# Determination of the biaxial strain in the (010) plane that yields a target minimum direct gap in Si15Ge (Amm2)

The aim is to identify the biaxial strain in the (010) plane for which Si15Ge (Amm2) exhibits a minimum direct gap of 0.39 eV within 0.01 eV. The calculations employ PBEsol as implemented in GPAW. The available runs are restricted to settings of 0, +0.5, +1 and +1.5 %.

An initial calculation at +1 % yields 0.45 eV.

Because the value is too high and one run alone does not reveal which way to proceed, a second calculation at 0 % is carried out. It returns 0.56 eV.

From a linear estimate through the last two points, the target is expected near +1.55 %. We therefore run at +1.5 %, the closest available setting, and obtain 0.39 eV.

This meets the target: at +1.5 %, the value is 0.39 eV, after three runs in total.

The table below lists each of the runs discussed, in the order of execution.

```
strain (%)  minimum direct gap (eV)
1                              0.45
0                              0.56
1.5                            0.39
```